The aim was to identify, among 10 crystals of space group Pmm2 that contain carbon, a crystal whose shear modulus is 118.6 GPa to within 7.0 GPa, with each candidate calculated in turn by MACE-MPA-0 in MACE. Table entries below give the formation energy of each candidate as known from earlier calculations.

```
candidate    formation energy (eV/atom)
Nb2RuWC4                          0.006
GeSnPb3C3                         1.023
Si2Ge3SnPbC                       0.312
VWC2                             -0.184
Si2Ge3Pb2C                        0.348
Si2Ge3Sn2C                        0.236
TaW3C2N2                         -0.300
CrW2MoC4                         -0.023
Si3GeSnC3                         0.203
TiNbW2C4                         -0.220
```

For crystals of space group Pmm2 that contain carbon, earlier results indicate that the shear modulus is mostly lower where the formation energy is higher. We use this to guide the choice.

We began with TaW3C2N2, whose shear modulus comes out as 132.6 GPa.

As the result is too high, TiNbW2C4 was taken next because of its higher formation energy, -0.220 eV/atom, and it gives 139.6 GPa.

This result for TiNbW2C4 goes against the rule of thumb, moving away from the target, and so the formation energy cannot be all that matters. With the result above the target, we turned to VWC2, whose formation energy of -0.184 eV/atom is higher, and found 187.5 GPa.

For VWC2, the result moved away from the target rather than toward it, indicating that more than the formation energy is at play. Being too high, this led us to a candidate with a higher formation energy, namely Si3GeSnC3 (0.203 eV/atom), for which the calculation gives 61.1 GPa.

On a linear estimate, the target should be met at a formation energy near 0.027 eV/atom. Nb2RuWC4, with a formation energy of 0.006 eV/atom, is the nearest of the remaining crystals and gives 115.2 GPa.

This crystal is therefore the one that was looked for, and the search ends after five runs.